This search looks for the biaxial strain in the (0001) plane at which the maximum zone-centre phonon frequency without LO shift of ZnCdSe2 (P3m1) equals 216 cm⁻¹ within 1 cm⁻¹. Each run is a PBEsol calculation in GPAW. Calculations can be run at -3.6, -2.4, -1.2 and 0 %, but not at values in between or beyond these.

I start at -1.2 %, which gives 213 cm⁻¹. Too low so far. I need a second point to see the direction, and the run at -2.4 % gives 216 cm⁻¹. This result is close enough to the target of 216 cm⁻¹, and I end the search after two runs.